**Young's modulus among crystals that contain lanthanum**

Among 12 crystals that contain lanthanum, one with a Young's modulus of 126.74 GPa, within 7.00 GPa, was sought. Candidates were calculated one after another with SevenNet-0, using SevenNet 0.13.0. The volume per atom of each candidate, known from earlier calculations, was as follows.

```
candidate   structure  volume per atom (Å³)
La4SnPb3O4       I4mm                 24.87
LaAlO3           Imma                 11.14
LaLuYAlO6          R3                 13.59
LiLa3In4         I4mm                 29.12
La2YScO6        P-3m1                 16.51
Ca2LaRuO6        C2/m                 14.22
LaGa2Ag3O6       C2/m                 14.58
La2SiGe          Amm2                 26.42
NaLaTi2O6      P4/mmm                 11.97
La2BC3           Amm2                 17.50
LaZnGa          P-6m2                 23.46
La2AlBiO6         R-3                 14.25
```

The search was guided by a trend seen earlier for crystals that contain lanthanum: where the volume per atom was larger, the Young's modulus was mostly lower.

The search began with La4SnPb3O4, which gave 41.03 GPa. A candidate with a smaller volume per atom was needed because the result was too low. La2YScO6, with 16.51 Å³, gave 53.34 GPa. The value lay below the target, so LaAlO3, with a smaller volume per atom (11.14 Å³), followed. It gave 227.84 GPa. A straight line through the last two results put the target at a volume per atom of about 14.25 Å³. Of the remaining candidates, La2AlBiO6 came nearest, at 14.25 Å³, and it gave 89.74 GPa. Taking a linear estimate through the two latest results, the target corresponded to a volume per atom of about 13.42 Å³. LaLuYAlO6 came nearest with 13.59 Å³ and gave 149.48 GPa. A candidate with a larger volume per atom was needed because the result was too high. Ca2LaRuO6, with 14.22 Å³, gave 92.40 GPa. The search stopped at this point. Its guiding rule, applied to the results obtained so far, pointed to a volume per atom between 13.59 Å³ and 14.22 Å³. No untried candidate had a volume per atom in that interval. The nearest value found was 149.48 GPa, for LaLuYAlO6.